Among 14 crystals that contain tantalum, which one reaches a minimum direct gap of 2.91 eV, within 0.10 eV? Candidates are calculated one by one with HSEsol in VASP. Structures came from an earlier relaxation with PBEsol.

Below is the mean atomic mass of each candidate, which is known in advance.

<table>
<tr><th>candidate</th><th>mean atomic mass (u)</th></tr>
<tr><td>Ca2Ta2O7 (Fd-3m)</td><td>50.4</td></tr>
<tr><td>Sr2TaAlO6 (C2/m)</td><td>47.9</td></tr>
<tr><td>TaAlO4 (P-4m2)</td><td>45.3</td></tr>
<tr><td>TaVO5 (Pm)</td><td>44.6</td></tr>
<tr><td>LaTaN2O (Fmmm)</td><td>72.8</td></tr>
<tr><td>Ta2SbAsO8 (P1)</td><td>57.2</td></tr>
<tr><td>TaAlO4 (P2/c)</td><td>45.3</td></tr>
<tr><td>NaTa3O8 (Pmmn)</td><td>57.8</td></tr>
<tr><td>LiTaNbHO6 (R3)</td><td>37.8</td></tr>
<tr><td>Ta2Hg2O7 (Fd-3m)</td><td>79.6</td></tr>
<tr><td>Ta2O5 (Cmmm)</td><td>63.1</td></tr>
<tr><td>LaTaO4 (P-4m2)</td><td>64.0</td></tr>
<tr><td>Ta2Cd2O7 (Fd-3m)</td><td>63.5</td></tr>
<tr><td>Ta3AgO8 (Pmmn)</td><td>64.9</td></tr>
</table>

Among crystals that contain tantalum, a higher mean atomic mass mostly goes with a smaller minimum direct gap, at least in earlier results. That is a useful guide here. For LiTaNbHO6, the first candidate, the calculation gives 4.73 eV. With the last result too high, NaTa3O8 follows (mean atomic mass 57.8 u, which is higher), and it gives 4.61 eV. Since the result is above the target, I picked Ta2Hg2O7, with a higher mean atomic mass of 79.6 u, and got 2.60 eV. Based on a straight line through the previous two results, a mean atomic mass of about 76.2 u should do it. That makes LaTaN2O (72.8 u) the best choice left, and it gives 1.63 eV. That moved away from the target for LaTaN2O, so the rule based on mean atomic mass clearly has limits. Since the result is below the target, I picked Ta2O5, with a lower mean atomic mass of 63.1 u, and got 4.06 eV. The last two results, joined by a straight line, reach the target at a mean atomic mass of about 67.7 u. So next is Ta3AgO8, with 64.9 u, giving 2.85 eV. It falls within the tolerance, so the crystal has been found.